### Finding the biaxial strain in the (001) plane that gives GaP (zinc blende) the wanted volume per atom

The question here is at which biaxial strain in the (001) plane the volume per atom of GaP (zinc blende) reaches 20.75 Å³, within 0.04 Å³. I answer it with calculations using SCAN in GPAW. The setup allows runs at 0, +1.2, +2.4 and +3.6 %, with no settings in between or beyond these.

I start at 0 %, which gives 20.52 Å³. So far the result is too low. It is known that stretching a crystal usually gives it more volume. That points to +1.2 % as the next setting, and it gives 20.77 Å³. This meets the target of 20.75 Å³ within the tolerance, which ends the search.